For Al2CdS4 (I-4), the biaxial strain in the plane normal to [001] giving a volume per atom of 22.36 Å³ within 0.02 Å³ is searched for, using PBEsol as implemented in the unnamed code. The settings considered here are restricted to 0, +0.75, +1.5, +2.25 and +3 %.

The search is begun at +0.75 %, where 22.23 Å³ is found. It is known that stretching a crystal usually gives it more volume. With the current value too low, the calculation was therefore repeated at +1.5 %, which yielded 22.35 Å³. The result is therefore sufficiently close to the target of 22.36 Å³, and no further runs were needed.